Which of 15 crystals of four elements has a density of 5.17 g/cm³, within 0.20 g/cm³? Candidates were calculated one at a time using PBEsol in VASP 6.6.1. The mean atomic mass was known for each candidate in advance:

| candidate | structure | mean atomic mass (u) |
|---|---|---|
| MoSnPbO6 | P312 | 58 |
| TiAlCoAg | Pmmm | 60 |
| ZnGaCuS3 | Cm | 49 |
| Y6AlGaC2 | P4/mmm | 65 |
| LuNi2GeB2 | I4/mmm | 64 |
| YInH6O6 | P-6 | 22 |
| Zr2HfTiS8 | I-42m | 55 |
| RbAu3PI | P3m1 | 139 |
| TiTaWN3 | P-62m | 76 |
| Zn2Pb3SeS4 | R3m | 96 |
| SnPbPBr | P2/m | 109 |
| HfCd4SiO8 | P2/m | 56 |
| GaInTl2Se4 | P2/m | 114 |
| ScTlCu2O4 | P-6m2 | 55 |
| MgTi2CdO6 | R3 | 33 |

For crystals of four elements, earlier results indicated that the density was mostly higher where the mean atomic mass was higher. The search made use of this.

1. Zn2Pb3SeS4 was calculated first. Its density came out at 7.22 g/cm³.
2. With the result too high, the search moved to a lower mean atomic mass: LuNi2GeB2 (64 u), which gave 8.51 g/cm³.
3. Against expectation from the mean atomic mass, the result for LuNi2GeB2 moved away from the target. The search was continued. Since the value exceeded the target, YInH6O6 was chosen for its lower mean atomic mass of 22 u. The result was 4.33 g/cm³.
4. A straight-line estimate through the two latest results pointed to a mean atomic mass near 30 u. Among the candidates left, MgTi2CdO6 (33 u) was closest. Its result was 5.05 g/cm³.

This crystal fulfilled the target, 5.17 g/cm³, and the search ended after four runs.